Density of MnFe2CoNi8 (C2/m) as a function of strain along [100] under uniaxial stress

Question: at which strain along [100] under uniaxial stress does the density of MnFe2CoNi8 (C2/m) reach 8.623 g/cm³, within 0.008 g/cm³? We answer this with PBE calculations in VASP. The list of possible settings is fixed: -1, 0, +1 and +2 %. Runs at other settings are not possible.

The search begins at 0 %, with a result of 8.605 g/cm³. The search stands at a value that is too low. It is known that stretching a crystal usually lowers its density. Following that, the next setting is -1 %. It gives 8.645 g/cm³. -1 % and 0 % are neighbours among the available settings. Their results bracket the target of 8.623 g/cm³. Neither result is close enough. The better of the two is 0 %, which gives 8.605 g/cm³. On a straight line between them, the target would sit at about -0.4 %.